For ScAgSe2 (P-3m1), the aim is a maximum zone-centre phonon frequency without LO shift of 264.34 cm⁻¹, within 0.60 cm⁻¹. The pressure is varied, and each setting is calculated with PBEsol in VASP. No settings other than 0, 1, 2 and 3 GPa can be run.

A first run at 0 GPa gives 260.45 cm⁻¹.

The first run used an extreme setting, and its value was too low. Only settings on one side therefore remain. The next run uses 1 GPa. It gives 264.46 cm⁻¹.

This result is within the tolerance. No further run is needed.